# Selecting from crystals that contain calcium by formation energy

Among 9 crystals that contain calcium, one with a formation energy of -3.083 eV/atom (tolerance 0.090 eV/atom) is sought. Candidates are calculated one after the other with PBE in Quantum ESPRESSO 7.5. Earlier calculations provide the volume per atom for every candidate, as summarised below.

| candidate | volume per atom (Å³) |
|---|---|
| SrCaW2O8 (I-4) | 14.3 |
| Cs2CaHgF6 (Fm-3m) | 19.8 |
| CaNiPI (R3m) | 27.4 |
| SrCaTi2O6 (Amm2) | 11.9 |
| RbCaYTe3 (Cmcm) | 40.3 |
| CaSO4 (F-43m) | 25.9 |
| CaPd2As2 (I4/mmm) | 19.5 |
| SrCaLi8B4O12 (P2/m) | 10.6 |
| Ca2ScTaO6 (P4/mmm) | 13.1 |

Among crystals that contain calcium, a larger volume per atom has mostly gone together with a higher formation energy in earlier results. The search uses this as a guide.

We start with Cs2CaHgF6, which gives -2.721 eV/atom.

To bring the value down, we go to a smaller volume per atom. The candidate SrCaW2O8, at 14.3 Å³, gives -2.650 eV/atom.

This does not follow the rule of thumb: SrCaW2O8 takes the result away from the target. Other factors besides the volume per atom play a part, and the search goes on. Since the value is too high, the next candidate is SrCaTi2O6, with a smaller volume per atom of 11.9 Å³. Its result is -3.121 eV/atom.

The search is complete after three runs, with this crystal as the result.